## Screening crystals of space group R-3m for a target bulk modulus

The question is which of 10 crystals of space group R-3m has a bulk modulus of 230 GPa, within 8 GPa. I calculate the bulk modulus for one candidate at a time with PBEsol in Quantum ESPRESSO 7.5. The table below lists the mean nearest-neighbour distance of each candidate, taken from earlier calculations.

```
candidate  mean nearest-neighbour distance (Å)
YInN2                                   2.3745
KLaTe2                                  3.2815
Ba2PCl                                  3.1934
Y2ScAlN4                                2.2564
Mg3ZnO4                                 2.1074
MgCdSe2                                 2.7603
TaAl2B6                                 1.9489
YPt3B                                   2.2997
ScAlN2                                  2.1107
HfSi5N8                                 1.8435
```

Earlier results for crystals of space group R-3m show that those with a larger mean nearest-neighbour distance mostly have a lower bulk modulus. I use this to guide the choice of the next candidate.

I start with YPt3B. Its bulk modulus comes out as 194 GPa. The last value is too low. I continue with Mg3ZnO4, whose mean nearest-neighbour distance of 2.1074 Å is smaller, and get 165 GPa. With Mg3ZnO4, the value moved away from the target. This shows that the mean nearest-neighbour distance is not the only thing that counts. I continue. Since the result falls short of the target, I choose HfSi5N8, with a smaller mean nearest-neighbour distance of 1.8435 Å. It yields 266 GPa. Linear estimate from the last two results: the target at a mean nearest-neighbour distance near 1.9376 Å. The closest remaining candidate is TaAl2B6, with 1.9489 Å, and it yields 229 GPa. With this crystal the target is met, and I end the search after four runs.